We have 11 crystals that contain hydrogen. We want one whose product of resistivity and mean free path is 6.773 ×10⁻¹⁶ Ω m², give or take 0.500 ×10⁻¹⁶ Ω m². Candidates are calculated one by one with r2SCAN in the unnamed code. Each candidate's volume per atom is already known from earlier work. Here they are.

| candidate | volume per atom (Å³) |
|---|---|
| LuH2 (fluorite) | 10.4 |
| TiH2 (rutile) | 8.2 |
| ScH2 (fluorite) | 9.0 |
| VH2 (fluorite) | 6.1 |
| MoH2 (fluorite) | 7.1 |
| HfH2 (I4/mmm) | 8.6 |
| TiH2 (I4/mmm) | 7.1 |
| ZrH (P4_2/mmc) | 13.1 |
| LaH2 (fluorite) | 15.2 |
| TiH2 (fluorite) | 7.1 |
| NiH (rock salt) | 6.2 |

In crystals that contain hydrogen, volume per atom and product of resistivity and mean free path mostly move together. Those with a larger volume per atom tend to have a larger product of resistivity and mean free path. We choose with this in mind.

We begin with TiH2 (I4/mmm). It gives 15.904 ×10⁻¹⁶ Ω m². That is too high. So we pick a crystal with a smaller volume per atom: VH2, whose volume per atom is 6.1 Å³. It gives 7.080 ×10⁻¹⁶ Ω m². The search ends here. This crystal is the one.